For K5AuAs2 (P6_3/mmc), we want a lattice parameter c of 18.883 Å (within 0.030 Å) and ask which share of As replaced by P gives it. Calculations with PET-OMAD-S in UPET 0.3.1 were used to find out. Only the settings 0, 25, 50, 75 and 100 % were possible for the runs.

The first run, at 100 %, gives 18.591 Å. The value from the first run, at the extreme setting, was too low. With only one direction left to go, we moved on to 50 %. This run gave 18.896 Å. We stopped here, since this result is within the tolerance. In total the search took two runs.